We search 15 crystals of space group Pmn2_1 for one with a longitudinal speed of sound of 7.817 km/s, give or take 0.100 km/s, running PET-OMat-S in UPET for one candidate at a time. For each candidate, the mean nearest-neighbour distance is already known from earlier calculations. The table collects these values.

```
candidate   mean nearest-neighbour distance (Å)
FeTeS                                      2.37
NiPdGe2                                    2.44
AlGaPN                                     2.04
ZrIrSi2                                    2.57
CaPbH4                                     2.29
Ga2AsP                                     2.41
Li2MgSiS4                                  2.25
FeAuSi2                                    2.37
CuAgAs2Te2                                 2.53
NiPtSi2                                    2.36
ZrGeO4                                     1.97
CuAgAs2S2                                  2.32
TaNiSi2                                    2.46
Hf3MoN4                                    2.25
Cr2AsP                                     2.34
```

The choice follows a trend from earlier results: in crystals of space group Pmn2_1, the mean nearest-neighbour distance and longitudinal speed of sound mostly move in opposite directions, so a larger mean nearest-neighbour distance points to a lower longitudinal speed of sound.

AlGaPN goes first, with a longitudinal speed of sound of 7.012 km/s. Too low. We pick ZrGeO4 with a smaller mean nearest-neighbour distance of 1.97 Å and obtain 7.772 km/s. This is the crystal we want, and the search ends.